The 10 films with (11-20) faces that contain sulfur are searched for an ionisation energy of 4.903 eV, within 0.050 eV, by calculating one candidate at a time with PBE in Quantum ESPRESSO 7.5.

The table lists the mean nearest-neighbour distance of each candidate, as obtained in earlier calculations.

| candidate | crystal structure | film | mean nearest-neighbour distance (Å) |
|---|---|---|---|
| Zn2Hg2SeS3(11-20) | P3m1 | 8.2 Å | 2.3997 |
| ScTlS2(11-20) | P6_3/mmc | 3.8 Å | 2.6185 |
| GaCuS2(11-20) | P3m1 | 5.7 Å | 2.2482 |
| MgZn4S5(11-20) | R3m | 5.8 Å | 2.3054 |
| Zn5TeSe2S2(11-20) | R3m | 4.0 Å | 2.3418 |
| Y2Al2SO5(11-20) | – | 11 Å, S at the surface | 1.9963 |
| SrCaTeS(11-20) | R3m | 4.4 Å | 2.7860 |
| Y4CdAs4S(11-20) | R3m | 4.5 Å | 2.7310 |
| CdPbSeS(11-20) | P3m1 | 6.1 Å | 2.6264 |
| CdZnS2(11-20) | R3m | 6.0 Å | 2.3563 |

Earlier results for films with (11-20) faces that contain sulfur show that a larger mean nearest-neighbour distance mostly goes with a lower ionisation energy. This guides the choice among the candidates. The search starts with SrCaTeS(11-20), whose ionisation energy comes out as 4.757 eV. The result is too low, so CdPbSeS(11-20) follows, with a smaller mean nearest-neighbour distance of 2.6264 Å. It yields 4.903 eV. The result is within the tolerance, and this crystal is the one sought.